The target was a density of 5.95 g/cm³, within 0.10 g/cm³, for La2Zr2O7 (Fd-3m), to be reached by choosing the share of Zr replaced by Hf. The calculations were done with MACE-MPA-0 in MACE 0.3.16. Runs were possible only at 0, 25, 50, 75 and 100 %.

The first calculation was done at 100 % and gave 7.87 g/cm³.

Starting from an extreme setting gave a value that was too high. With every remaining setting on one side, 50 % was tried next, and the result was 6.87 g/cm³.

The straight line through the two latest points met the target at about 4 %. At 0 %, the nearest available setting, the result was 5.90 g/cm³.

Since this lay within the tolerance, the search was complete.